## Search over biaxial strain in the (110) plane for a prescribed volume per atom of Zr2HfTi2N5 (I4/mmm)

The aim here is to find the biaxial strain in the (110) plane for which Zr2HfTi2N5 (I4/mmm) has a volume per atom of 11.40 Å³, to within 0.04 Å³. Calculations were carried out with SevenNet 0.13.0 at the SevenNet-0 level. Runs are available at -2.4, -1.2, 0, +1.2 and +2.4 % and at no other settings.

At -1.2 %, the calculated value is 11.03 Å³. The current value is too low. As stretching a crystal usually gives it more volume, the appropriate next setting is +1.2 %, and this yields 11.41 Å³.

This meets the target within the tolerance, and the search is therefore complete. Exactly 11.40 Å³ would be expected near +1.14 %, as estimated by interpolation between the runs.